# Screening crystals that contain nickel by density

Looking among 10 crystals that contain nickel for a density of 12.1 g/cm³ within 0.2 g/cm³. Density is calculated for one candidate at a time, with PBE in the unnamed code. Mean atomic mass is known for all candidates and listed here:

| candidate | structure | mean atomic mass (u) |
|---|---|---|
| Ni4Si3Sn | R3 | 54.72 |
| MgNiPd2O4 | C2/m | 44.98 |
| Fe2Ni5 | Immm | 57.88 |
| Ga2Ni6P | P-62m | 58.06 |
| Ni2AuSn | Heusler | 108.27 |
| Al3Ga3Ni2Pt2 | Pm | 79.77 |
| Mn3Ni3AsP2 | P-62m | 53.08 |
| Ni3Te2 | P2_1/m | 86.26 |
| Ni2SiGe | Pmc2_1 | 54.53 |
| MnFeCo2Ni2Pt2 | P4/mmm | 92.02 |

Among crystals that contain nickel, a higher mean atomic mass has mostly gone with a higher density in earlier results. The choice follows this. Start with Ni3Te2. Its density is 8.1 g/cm³. That is too low, so the next candidate has a higher mean atomic mass: Ni2AuSn, with 108.27 u. It gives 12.0 g/cm³. This is the crystal sought, found after two runs.